# The biaxial strain in the (010) plane at which LaScAl2O6 (Imm2) reaches a target minimum direct gap

Which biaxial strain in the (010) plane gives LaScAl2O6 (Imm2) a minimum direct gap of 3.631 eV, within 0.009 eV? We address this with PBEsol calculations in VASP 6.6.1. Calculations are available only at 0, +1.5, +3 and +4.5 %.

The first run, at 0 %, gives 3.699 eV. A value that is too high results from the first, extreme setting. Only the settings on one side stay in play. +3 % follows and gives 3.576 eV.

We draw a straight line through the last two results. It reaches the target at about +1.7 %. At +1.5 %, the nearest option, we obtain 3.635 eV. This agrees with the target within the tolerance, and the search ends.

All runs are listed below in the order in which they were made.

<table>
<tr><th>strain (%)</th><th>minimum direct gap (eV)</th></tr>
<tr><td>0</td><td>3.699</td></tr>
<tr><td>3</td><td>3.576</td></tr>
<tr><td>1.5</td><td>3.635</td></tr>
</table>